At which share of Ti replaced by Zr does the mean nearest-neighbour distance of TiPdSn (half-Heusler) come to 2.726 Å, within 0.004 Å? Calculations with MACE-MPA-0, run in MACE, are used to answer this. No settings other than 0, 25, 50, 75 and 100 % are available for runs.

A first run at 25 % gives 2.691 Å.

This is too low. With one run, the direction is not yet known, so a second run is made at 75 %, giving 2.727 Å. This is within the tolerance of the target, and the search ends.